Which of 12 crystals that contain tantalum has a longitudinal speed of sound of 5.76 km/s, within 0.08 km/s? Candidates are run in turn with PET-OMat-S in UPET 0.3.1. For guidance, the mean atomic mass of each candidate is known and tabulated here.

```
candidate    structure  mean atomic mass (u)
TaAlCoRu          Pmmm                    92
TaNbSb2             Cm                   129
TaV2Mn3Sn2        Amm2                    86
Ta2NbWMo2         Cmm2                   138
Ti2Ta2Al5Ni       P4mm                    65
Ta4Nb2N3            Cm                   106
TaNbC            P-3m1                    95
ScTaO4          I4_1md                    48
TaNbP4              Cm                    66
Ta2WMoC4          Amm2                    86
HfTaC2           P-4m2                    96
Ta4Nb2CN2           C2                   106
```

Among crystals that contain tantalum, a higher mean atomic mass has mostly gone with a lower longitudinal speed of sound in earlier results, and the search uses this to choose the next candidate. Run 1: TaNbSb2, 4.62 km/s. Below target. The next candidate, TaNbC, has a lower mean atomic mass of 95 u and returns 5.59 km/s. Since the result is below target, TaAlCoRu is chosen for its lower mean atomic mass of 92 u. It gives 5.43 km/s. The result for TaAlCoRu moved away from the target, against the rule of thumb. Mean atomic mass is therefore not the only factor. The search continues. Since the result is below target, TaV2Mn3Sn2 is chosen for its lower mean atomic mass of 86 u. It gives 4.36 km/s. The value for TaV2Mn3Sn2 went the wrong way, which shows that mean atomic mass is not all that counts. The search proceeds. Since the result is below target, ScTaO4 is chosen for its lower mean atomic mass of 48 u. It gives 6.89 km/s. The last two results, joined by a straight line, point to a mean atomic mass of roughly 65 u. Next: Ti2Ta2Al5Ni (65 u), result 5.74 km/s. The search ends with Ti2Ta2Al5Ni, which gives 5.74 km/s. Six runs were needed.